Goal: the biaxial strain in the (001) plane at which the volume per atom of Cu3Au (Cu3Au type) reaches 12.95 Å³, within 0.01 Å³. Calculations use PBEsol in the unnamed plane-wave code. Calculations can be done for 0, +1.2, +2.4 and +3.6 % and for no other settings.

Run 1, at 0 %: 12.79 Å³. The value so far is too low. It is known that stretching a crystal usually gives it more volume. So the next setting is +1.2 %. It gives 12.87 Å³. A straight line through the last two runs reaches the target at about +2.4 %. The nearest available setting is +2.4 %. It gives 12.95 Å³. This is within the tolerance. The search ends here.